## Matching a target formation energy within a set of crystals of four elements

In this exercise, we search 10 crystals of four elements for one with a formation energy of -0.86 eV/atom, to within 0.08 eV/atom. Each candidate is calculated separately with WC in SIESTA.

The table below lists the mean nearest-neighbour distance for each candidate, taken from earlier calculations.

| candidate | mean nearest-neighbour distance (Å) |
|---|---|
| MgZnCd2O4 (P-4m2) | 2.0421 |
| AlInSbAs (Pm) | 2.5884 |
| NbAlWC (P6_3mc) | 2.2971 |
| BaHf2PbO6 (P4/mmm) | 2.2335 |
| AlGa7As5N3 (Cm) | 2.1443 |
| AlGaIn2O6 (P-6m2) | 1.9702 |
| AlGa3Sb3P (Cm) | 2.5226 |
| TiMnPb2O6 (P4/mmm) | 2.0776 |
| MgCd2Se2S (P3m1) | 2.7298 |
| Zn2SiSnSb4 (I-4) | 2.6481 |

For crystals of four elements, a larger mean nearest-neighbour distance mostly goes with a higher formation energy, according to earlier results. This helps us decide which candidate to try.

We start with BaHf2PbO6. Its formation energy is -3.22 eV/atom. That is too low, so the next candidate should have a larger mean nearest-neighbour distance: MgCd2Se2S, with 2.7298 Å. It gives -0.83 eV/atom. We are within the tolerance now, so the search stops here with this crystal after two runs.